Which of 10 crystals of space group Pmmm has a density of 13.4 g/cm³, to within 0.4 g/cm³? To answer this, the density is calculated for individual candidates in turn, using PBE in GPAW 26.7.0. The mean atomic masses of the candidates are known beforehand and are tabulated below.

| candidate | mean atomic mass (u) |
|---|---|
| CaPdSO | 48.64 |
| RuWO4 | 58.15 |
| TiTaW2 | 149.12 |
| ZrHfTi2O8 | 41.12 |
| HfVGa4 | 84.72 |
| NiIrW2 | 154.65 |
| CoNiW2 | 121.33 |
| TiAl2Mo | 49.45 |
| Hf2RuWN4 | 87.24 |
| ScTaB4 | 44.86 |

The selection relies on a trend seen in earlier results for crystals of space group Pmmm: those with a higher mean atomic mass mostly have a higher density.

A first calculation, for CoNiW2, gives 15.2 g/cm³. To lower the result, the next crystal has a lower mean atomic mass: Hf2RuWN4, at 87.24 u. Its calculation gives 13.2 g/cm³. This is the crystal that was sought, and the search ends.